Searching among crystals that contain germanium for a given minimum direct gap

Among 14 crystals that contain germanium, the aim is to find one whose minimum direct gap is 0.870 eV, within 0.100 eV. Each candidate is calculated in turn with PBEsol using VASP. The calculations start from structures that had already been relaxed with PBE.

Already available for all candidates is the mean atomic mass, listed here:

```
candidate          mean atomic mass (u)
MgZn2GeO4 (P-42m)                    36
Si6GeC7 (R3m)                        23
Si3Ge (Pm)                           39
Zn2SiGeN4 (Pc)                       36
MgV2GeO8 (Amm2)                      27
GeC (wurtzite)                       42
Si2Ge (Cm)                           43
GeSnO4 (I4_1/a)                      43
Zn2GeSnN4 (Pc)                       47
Si4GeC5 (P3m1)                       25
ZrGeO4 (Cmmm)                        38
ZrGeO4 (I4_1/a)                      38
Si3Ge2 (Cm)                          46
Mg2WGeO6 (R3)                        40
```

The choice is guided by a trend seen in earlier results for crystals that contain germanium: those with a higher mean atomic mass mostly show a smaller minimum direct gap.

First, Si6GeC7 is calculated. Its minimum direct gap is 2.988 eV.

The result is above the target. The next candidate, ZrGeO4 (Cmmm), has a higher mean atomic mass of 38 u and gives 1.255 eV.

Since the value is too high, the search turns to a higher mean atomic mass, choosing Mg2WGeO6 (40 u). It gives 2.022 eV.

This step, to Mg2WGeO6, went against the rule of thumb and away from the target. The mean atomic mass is therefore not everything, and the search continues. Since the value is too high, the search turns to a higher mean atomic mass, choosing Zn2GeSnN4 (47 u). It gives 0.737 eV.

Joining the last two results with a straight line points to a mean atomic mass of roughly 46 u. Of those left, Si3Ge2, at 46 u, is nearest. It gives 0.767 eV.

The value falls short of the target. Next is GeSnO4, which has a lower mean atomic mass (43 u), and it gives 0.894 eV.

That matches the target of 0.870 eV, and the search stops with this crystal.